We have 11 crystals that contain hafnium and want one with a density of 9.0 g/cm³, give or take 0.2 g/cm³. The density is calculated with SevenNet-l3i5, using SevenNet, for one crystal at a time. The table below lists the mean atomic mass of each candidate, which is already known.

| candidate | mean atomic mass (u) |
|---|---|
| KLaHf2O6 (P4/mmm) | 63.1 |
| HfTa2Nb2N5 (I4mm) | 79.6 |
| ScZr3HfAlN2 (P3m1) | 69.0 |
| HfZn2AuPd4 (R-3m) | 116.5 |
| BaSrHfSnO6 (F-43m) | 61.8 |
| HfTaNi2 (P4/mmm) | 119.2 |
| Hf3Mo2N5 (Immm) | 79.7 |
| Hf3NbN4 (Pm-3m) | 85.6 |
| Zr3HfSe8 (P1) | 90.3 |
| SrMgHfTiO6 (Pmm2) | 43.4 |
| HfNb2Pb3O9 (P4/mmm) | 75.3 |

Among crystals that contain hafnium, a higher mean atomic mass has mostly gone with a higher density in earlier results. This tells us where to look first.

The search starts at ScZr3HfAlN2, and the density we obtain is 6.7 g/cm³. The result is below the target, so the next candidate should have a higher mean atomic mass. We take Hf3NbN4, whose mean atomic mass is 85.6 u, and get 12.4 g/cm³. From the last two results, a straight line suggests a mean atomic mass of roughly 75.7 u. Among the candidates still open, HfNb2Pb3O9 is closest with 75.3 u. It gives 8.9 g/cm³. This crystal meets the target of 9.0 g/cm³ within the tolerance, so it is the one we were looking for. The search took three runs.